Using GPAW with PBE, I searched for the biaxial strain in the (010) plane at which the minimum direct gap of Zn2Pb4Te5Se (Pm) comes to 0.819 eV, within 0.005 eV. The settings we could run are -2.4, -1.6, -0.8 and 0 %. Nothing in between was computed.

At 0 % the result is 0.928 eV. First run: an extreme setting, and the value is too high. There is nothing further out in that direction, so the search moves the other way. -0.8 % gives 0.890 eV. The last two runs, joined by a straight line, hit the target at roughly -2.29 %. -2.4 % is the nearest setting I can use, and it gives 0.819 eV. This one is inside the tolerance, and the search ends with three runs.